Tuning the mean nearest-neighbour distance of InSb (zinc blende) by share of In replaced by Ga

At which share of In replaced by Ga does the mean nearest-neighbour distance of InSb (zinc blende) reach 2.7066 Å, within 0.0050 Å? We answered this with calculations using HSE06 in the unnamed code. Calculations are available only at 0, 37.5, 62.5, 87.5 and 100 %, so the answer is limited to these settings.

Starting at 0 %, we obtain 2.8333 Å. With the first run at an extreme setting giving too high a value, there was only one way to go, and 37.5 % was run next, giving 2.7204 Å. The last step helped but did not go far enough, so 87.5 %, further along, came next and gave 2.6700 Å. A linear estimate from the last two runs points to about 51 %. We used 62.5 %, as near to this as possible, and found 2.6970 Å. Since the target of 2.7066 Å lies between the results for 37.5 % and 62.5 %, which are neighbours among the available settings, and neither is within the tolerance, the search finds no suitable setting. The best is 62.5 % with 2.6970 Å. A straight line through both results meets the target near 52 %.